Screening crystals of space group P3_121 for a given minimum direct gap

The minimum direct gap of 10 crystals of space group P3_121 is calculated one candidate after another with HSE06@PBE in GPAW 26.7.0, until one is within 0.300 eV of 7.891 eV. The calculations used crystal structures relaxed with PBEsol. Each candidate is listed below with its known mean atomic mass.

| candidate | mean atomic mass (u) |
|---|---|
| B2O3 | 13.9 |
| GaPO4 | 27.4 |
| CO2 | 14.7 |
| AlPO4 | 20.3 |
| InPO4 | 35.0 |
| SiO2 | 20.0 |
| GaAsO4 | 34.8 |
| CdTe | 120.0 |
| HgSe | 139.8 |
| CaLi2SiO4 | 18.3 |

The choice was guided by earlier results for crystals of space group P3_121, in which a higher mean atomic mass mostly comes with a smaller minimum direct gap.

The first calculation is for CO2 and gives 8.774 eV.

The result is too high, so a crystal with a higher mean atomic mass is chosen next: GaPO4, with 27.4 u. It gives 6.691 eV.

A straight line through the last two results puts the target at a mean atomic mass of about 20.1 u. Of the crystals left, SiO2 comes nearest, at 20.0 u, and gives 7.876 eV.

With this result the search is complete: this crystal is the one required.